### Finding the share of Si replaced by Ge at which Si3Sn (Fmm2) reaches a target density

The goal is a density of 4.6 g/cm³ for Si3Sn (Fmm2), within 0.1 g/cm³, by adjusting the share of Si replaced by Ge. The runs below were done with PBEsol in the unnamed plane-wave code. Runs can be set up at 0, 33.3, 66.7 and 100 %, but not at any setting other than these.

Starting at 0 %, the calculation gives 3.4 g/cm³.

At an end of the range, the first value was too low. There is nothing further out to try, so the search steps inward to 66.7 %, where the value is 4.6 g/cm³. That counts as a match for the target, and the search is finished after two runs.